The question is which of 12 films with (100) faces has a work function of 2.552 eV, within 0.090 eV. The work function is calculated for one candidate at a time with PBEsol in GPAW 26.7.0.

The following table lists the candidates together with their mean nearest-neighbour distance, taken from earlier calculations.

```
candidate        crystal structure                     film  mean nearest-neighbour distance (Å)
Si2Ge2SnC(100)               I-4m2                    5.5 Å                                 2.23
RuB2(100)                     Pmmn                    4.3 Å                                 1.86
Al2WMoSi2(100)                   –   8 Å, Al at the surface                                 2.59
WSiGe(100)                    Ibam                   12.0 Å                                 2.58
BaZn2Sn2(100)               P4/nmm                    7.1 Å                                 2.88
Cu3Se2(100)                P-42_1m                    6.2 Å                                 2.33
Ta9Ga4Pb2(100)                   –  10 Å, Pb at the surface                                 2.65
La2Al6CoCu(100)                  –   8 Å, Co at the surface                                 2.54
BaMgGe(100)                 P4/nmm                    9.3 Å                                 2.93
CsMnP(100)                  P4/nmm                    5.7 Å                                 2.62
Mn2Ga5(100)                 P4/mbm                    4.3 Å                                 2.45
TiTa(100)                     Cmmm                    6.5 Å                                 2.73
```

Earlier results for films with (100) faces show that those with a larger mean nearest-neighbour distance mostly have a smaller work function. This guides the choice of the next candidate. The first calculation, for WSiGe(100), yields a work function of 4.490 eV. The result exceeds the target. The next candidate is therefore BaMgGe(100), whose mean nearest-neighbour distance is larger at 2.93 Å. Its result is 2.608 eV. The crystal sought has thereby been found, after two runs in total.